Matching a wanted ionisation energy within films that contain tellurium

Using GPAW 26.7.0 with PBEsol, we calculate the ionisation energy of 11 films that contain tellurium one by one until one comes to 5.06 eV, within 0.03 eV.

The table lists the band gap for each candidate, taken from earlier calculations.

```
candidate          crystal structure                    film  band gap (eV)
Bi2Sb2Te3Se3(010)               C2/m                   8.4 Å          0.643
Ge2SnTe2Se(010)                   Cm                  10.4 Å          0.391
Bi2Sb2Te3S3(010)                  Cm                   4.1 Å          1.443
Cd5Te4Se(010)                    R3m                   4.5 Å          1.948
SnPb2TeSe2(100)                 Imm2                   4.4 Å          0.948
Ge2SnTe3(010)                     Cm                   6.4 Å          0.478
Zn2TeSe(110)                       –  8 Å, Te at the surface          1.659
Pb2TeS(11-20)                   P3m1                   8.6 Å          0.577
MgZn2Te3(11-20)                 P3m1                   8.7 Å          2.011
Hg2TeS(11-20)                    R3m                   6.6 Å          0.816
Ge4Te2SeS(010)                    Cm                   6.0 Å          0.550
```

In earlier results for films that contain tellurium, the band gap and the ionisation energy mostly rose together, with a larger band gap matching a higher ionisation energy. This informs which candidate comes next.

The first candidate is SnPb2TeSe2(100), and its ionisation energy comes out as 4.56 eV.

The value is short of the target, so we pick Cd5Te4Se(010), whose band gap is larger at 1.948 eV. The calculation gives 5.43 eV.

Linear estimate from the last two results: a band gap of about 1.523 eV. The nearest remaining candidate, Bi2Sb2Te3S3(010) at 1.443 eV, gives 5.04 eV.

This crystal falls within the tolerance and is therefore the match. The search took three runs.